**Target transverse speed of sound in crystals that contain iodine**

Goal: find one of 12 crystals that contain iodine with a transverse speed of sound of 2.46 km/s, within 0.05 km/s. Candidates are calculated one by one with PET-OMAD-S in UPET. Candidates and their known mean atomic mass:

| candidate | structure | mean atomic mass (u) |
|---|---|---|
| La3SiI5 | P-1 | 120 |
| K4H3I | Pm-3m | 36 |
| Mg4IBr7 | Cm | 65 |
| Ca2PI | R-3m | 60 |
| CuAgI2 | P-4m2 | 106 |
| InI | Cmcm | 121 |
| Rb3LiI4 | Pm-3m | 96 |
| Ba2CuIO2 | R-3m | 83 |
| CsPbICl2 | P4/mmm | 108 |
| CsAg2I3 | Cmcm | 122 |
| InTlAg2I4 | I422 | 130 |
| La3GeI5 | P-1 | 125 |

In earlier results for crystals that contain iodine, the mean atomic mass and the transverse speed of sound mostly move in opposite directions. A higher mean atomic mass points to a lower transverse speed of sound. This guides the search. The first candidate is Ba2CuIO2. Its transverse speed of sound comes out as 1.60 km/s. Too low. We pick a candidate with a lower mean atomic mass, Ca2PI (60 u). The result is 2.47 km/s. This is the one that was looked for. The search stops after two runs.